**Setting the formation energy of Al3As2P (Cm) by adjusting the share of As replaced by Sb**

Problem: at which share of As replaced by Sb does the formation energy of Al3As2P (Cm) reach -0.501 eV/atom, within 0.010 eV/atom? I answer this with r2SCAN calculations in GPAW. Only the following settings can be computed: 0, 25, 50, 75 and 100 %.

I start at 75 %, which gives -0.447 eV/atom. The value is above the target. To learn which direction lowers it, I run a second point at 25 % and get -0.583 eV/atom.

A straight line through the last two runs reaches the target at about 55 %. The nearest available setting is 50 %, which gives -0.504 eV/atom. This satisfies the tolerance, so no further run is needed.